# BeGeS3 (R3m): finding the biaxial strain in the (0001) plane that gives a chosen volume per atom

I looked for the biaxial strain in the (0001) plane at which BeGeS3 (R3m) has a volume per atom of 17.9 Å³, allowing 0.1 Å³ either way, and used PBE+D3(BJ) in VASP for every run. Runs can be done at -2.4, -1.6, -0.8 and 0 % and at no other setting.

I began with a run at 0 % and got 18.6 Å³. At this point the result was too high. It is known that stretching a crystal usually gives it more volume, and that told me which side to search on. The next setting was -0.8 %, with a result of 18.3 Å³. A straight line through the last two runs reaches the target at about -1.87 %. The nearest setting available is -1.6 %, and it gave 18.1 Å³. A linear estimate from the last two runs points to about -2.40 %. I used -2.4 %, the closest available setting, and it gave 17.9 Å³. Since this lies within the tolerance, no further runs were needed. The search took four runs in total.